Using PBE in VASP, we look for the share of O replaced by N that brings the lattice parameter b of Ta2O5 (Cmmm) to 13.14 Å, within 0.02 Å. We're limited here, because the only settings available for a run are 0, 5, 10 and 20 %.

First we try 5 %. That gives 13.22 Å. That is too high, and from a single run we can't tell which way to move, so the second run goes at 0 %. It gives 13.15 Å. That result is within the tolerance, and the search ends.